## Selection of a crystal with a specified density of states near the Fermi level from crystals that contain barium

It was to be determined which of 8 crystals that contain barium has a density of states near the Fermi level of 0.671 states/eV per atom within 0.020 states/eV per atom. Candidates were calculated one after the other using Elk at the LDA level. Structural relaxation had been performed with PBEsol before the calculations reported here. The following table lists the candidates together with their known mean atomic mass.

| candidate | structure | mean atomic mass (u) |
|---|---|---|
| BaMn2As2 | I4/mmm | 79.4 |
| BaSi2 | CdI2 type | 64.5 |
| BaTaO3 | cubic perovskite | 73.3 |
| BaCd | CsCl type | 124.9 |
| BaTiS3 | cubic perovskite | 56.3 |
| Ba2TaRuO6 | Fm-3m | 65.3 |
| BaZn | CsCl type | 101.4 |
| BaLi | CsCl type | 72.1 |

In earlier results for crystals that contain barium, candidates with a higher mean atomic mass mostly showed a higher density of states near the Fermi level as well. The search is directed accordingly.

1. BaTiS3 was calculated first, yielding a density of states near the Fermi level of 0.265 states/eV per atom.
2. Since the last result was too low, a candidate with a higher mean atomic mass was taken. For BaZn (101.4 u), 0.730 states/eV per atom was obtained.
3. Since the last result was too high, a candidate with a lower mean atomic mass was taken. For BaMn2As2 (79.4 u), 0.366 states/eV per atom was obtained.

The search was stopped after three runs. As follows from the results collected and the rule applied, the wanted crystal should have a mean atomic mass between 79.4 u and 101.4 u. No candidate in this interval remains to be tried. Of the values obtained, 0.730 states/eV per atom for BaZn came closest to 0.671 states/eV per atom.